For B2SbP (R3m), a maximum zone-centre phonon frequency without LO shift of 756.7 cm⁻¹ is targeted, with a tolerance of 1.0 cm⁻¹. The biaxial strain in the (0001) plane is varied, and each setting is calculated with PBEsol in Quantum ESPRESSO 7.5. Only the settings 0, +1, +2 and +3 % are accessible in the calculations.

The initial setting is 0 %. It gives 764.0 cm⁻¹.

The first run was made at an extreme setting. Its result was too high. This left only the settings on one side as candidates. The next choice was +2 %, which gave 749.3 cm⁻¹.

A straight line through the last two runs reaches the target at about +1.0 %. The nearest available setting is +1 %, which gives 756.5 cm⁻¹.

The result meets the target of 756.7 cm⁻¹ within the tolerance. No further run is needed, and the search ends after three runs.